Target: a gap between filled and empty levels of 1.45 eV for Ti3Sn3N8 (P-6), within 0.07 eV. Variable: share of N replaced by C. Method: PBE in VASP. The calculations can be done at 0, 4.17, 6.25 and 12.5 % and at no other setting.

First run: 4.17 %, giving 0.49 eV. Too low. A single run cannot tell which way to go. The next run is at 12.5 %: 0.00 eV. Wrong direction. So 0 %, on the other side, is next. Result: 1.47 eV. That meets the tolerance, and the search stops after three runs. By interpolation, the value would be exactly 1.45 eV at about 0.09 %.